For Co2NiPtSi4 (Pm), we search for the pressure that brings the lattice parameter b to 3.248 Å. A result within 0.003 Å counts as a match. The method is PET-OMat-S, and the program is UPET. Only the following settings are possible for the runs: 0, 1.5, 3, 4.5 and 6 GPa.

The first result, at 0 GPa, is 3.286 Å. It is known that pressure usually shortens the lattice parameters. The current value is too high, so the next setting was 3 GPa. This run gave 3.256 Å. A straight line through the last two runs reaches the target at about 3.8 GPa. The nearest setting we can use is 4.5 GPa. It gives 3.242 Å. 3 GPa and 4.5 GPa are neighbouring settings. Their results enclose the target of 3.248 Å. Still, both miss the tolerance. The nearer result is for 4.5 GPa, at 3.242 Å. A straight line between them meets the target at about 3.9 GPa.